## The pressure that gives MgZnIn4O8 (F-43m) a chosen minimum direct gap

At which pressure does the minimum direct gap of MgZnIn4O8 (F-43m) reach 1.666 eV? A deviation of 0.010 eV is allowed. The runs use PBE in VASP. The settings at which a calculation may be performed are restricted to 0, 3, 6 and 9 GPa.

The first result is 1.758 eV. It comes from the run at 9 GPa.

The first run used a setting at one end of the range. Its result was too high. Only settings on one side remain. The next run uses 3 GPa. It gives 1.581 eV.

The last two runs give a straight line. That line hits the target at roughly 5.9 GPa. So the next run is at 6 GPa. It yields 1.672 eV.

This result is within the tolerance. In total the search used three runs.